For MgSnO2 (P4mm) I look for the pressure at which the lattice parameter c comes to 3.822 Å, within 0.030 Å, using LDA calculations in SIESTA 5.4.2. Keep in mind that the only settings I am able to compute are 0, 2, 4 and 8 GPa.

I begin at 0 GPa, which gives 4.488 Å.

So far the result is too high, and I know that pressure usually shortens the lattice parameters. That points me to 4 GPa. It gives 4.064 Å.

From a straight line through the two latest points I estimate about 6.3 GPa. So I run at 8 GPa, the nearest setting available, and find 3.824 Å.

This is near enough to 3.822 Å, and the search is finished.